To determine at which strain along [001] under uniaxial stress the volume per atom of CaNi2P2 (I4/mmm) comes to 14.01 Å³ (within 0.02 Å³), we performed a series of PBEsol calculations with GPAW. Runs can be carried out only at 0, +1.2, +2.4 and +3.6 %, with no intermediate settings.

Starting at +3.6 %, we obtain 14.13 Å³. So far the value is too high. It is known that stretching a crystal usually gives it more volume, and the search therefore continues with +2.4 %, for which we obtain 14.04 Å³.

The last step went in the right direction but not far enough, so we continued further to +1.2 %, which gives 13.96 Å³. The search ends without a setting inside the tolerance. The neighbouring settings +1.2 % and +2.4 % give results on either side of 14.01 Å³, and of these, +2.4 % is the closer, with 14.04 Å³. Linear interpolation between the two gives about +1.9 % for the target.